**Which of the crystals that contain potassium has the wanted maximum zone-centre phonon frequency without LO shift?**

Consider 14 crystals that contain potassium. Using PBEsol in the unnamed plane-wave code, we calculate the maximum zone-centre phonon frequency without LO shift candidate by candidate until one reaches 336 cm⁻¹ within 20 cm⁻¹. For each candidate, the mean nearest-neighbour distance has been calculated before, and we gather these values in the table below.

| candidate | mean nearest-neighbour distance (Å) |
|---|---|
| ThKCuS3 (Cmcm) | 2.540 |
| KYF4 (R-3m) | 2.288 |
| KCuO (I4/mmm) | 2.103 |
| K2CrO4 (Cmcm) | 1.944 |
| K2S3 (Cmc2_1) | 2.507 |
| RbKAl2Br8 (Cmmm) | 2.695 |
| KTaO3 (cubic perovskite) | 2.157 |
| KNaTa2Se6 (P4/mmm) | 2.723 |
| K2WO4 (C2/m) | 2.034 |
| RbKBi2F8 (P2/m) | 2.381 |
| KLiNb2O6 (R3m) | 1.980 |
| KTiS2 (P-3m1) | 2.622 |
| K3W4O12 (Im-3m) | 2.068 |
| KBaTa2O6 (Fm-3m) | 2.181 |

For crystals that contain potassium, earlier results indicate that mean nearest-neighbour distance and maximum zone-centre phonon frequency without LO shift mostly run against each other. A larger mean nearest-neighbour distance tends to mean a smaller value of maximum zone-centre phonon frequency without LO shift, and we let this steer the search.

The first candidate is RbKBi2F8, and its maximum zone-centre phonon frequency without LO shift comes out as 421 cm⁻¹.

We are above the target and therefore move to a larger mean nearest-neighbour distance. For K2S3, at 2.507 Å, we find 448 cm⁻¹.

With K2S3 the value moved the wrong way, which shows that the mean nearest-neighbour distance is not the only thing that matters. We carry on. Since the result is too high, we choose KTiS2, whose mean nearest-neighbour distance of 2.622 Å is larger. The calculation gives 394 cm⁻¹.

The value lies above the target, so the next candidate should have a larger mean nearest-neighbour distance. We take RbKAl2Br8, with 2.695 Å, and obtain 324 cm⁻¹.

We have therefore found the crystal we were looking for, after four runs in total.